# ZrHf2TiO8 (Cm): locating the biaxial strain in the (010) plane that yields a chosen density

This entry records a search for the biaxial strain in the (010) plane at which ZrHf2TiO8 (Cm) has a density of 6.33 g/cm³, to within 0.01 g/cm³. All runs use SevenNet-0 in SevenNet. Calculations could be carried out only at the following settings: -3, -2, -1 and 0 %.

The first run, at 0 %, gave 6.26 g/cm³. It is known that stretching a crystal usually lowers its density. As the present value is too low, the search moved to -2 %, which gave 6.42 g/cm³. A linear estimate from the last two results places the target near -0.9 %. The run at -1 %, the closest setting available, gave 6.33 g/cm³. This result falls within the accepted tolerance around the target of 6.33 g/cm³. No further setting was tested.